For InAgO2 (R-3m) I wanted the strain along [1-100] under uniaxial stress at which the maximum zone-centre phonon frequency without LO shift reaches 620.7 cm⁻¹, within 0.5 cm⁻¹. I searched for it with HSE06 calculations in the unnamed plane-wave code. Runs can be done at -2.4, -1.2, 0, +1.2 and +2.4 % and at no other setting.

At -1.2 %, the first run gave 618.5 cm⁻¹. The result lies below the target, but one run says nothing about the direction, so I added a run at 0 %. That gave 616.2 cm⁻¹.

Following a straight line through the last two runs leads to about -2.3 %. The nearest available setting, -2.4 %, gave 620.9 cm⁻¹. Since this lies within the tolerance, no further runs were needed. The search took three runs in total.

The runs described above appear in the table below, earliest first.

| strain (%) | max. phonon at Γ, no LO shift (cm⁻¹) |
|---|---|
| -1.2 | 618.5 |
| 0 | 616.2 |
| -2.4 | 620.9 |